Density of Ba2ZrTiO6 (P4/mmm) as a function of strain along [100] under uniaxial stress

For Ba2ZrTiO6 (P4/mmm), the strain along [100] under uniaxial stress is varied until the density reaches 6.11 g/cm³, within 0.01 g/cm³. Each value comes from rigid-ion Morse in LAMMPS. Runs are restricted to -1.2, 0, +1.2 and +2.4 %, and no other settings can be requested.

A first run at 0 % yields 6.15 g/cm³.

The current result is too high, and stretching a crystal usually lowers its density. The search therefore moves to +2.4 % and obtains 6.07 g/cm³.

A straight line through the last two runs reaches the target at about +1.2 %. The nearest available setting is +1.2 %, which gives 6.11 g/cm³.

With this result inside the tolerance, the search is complete.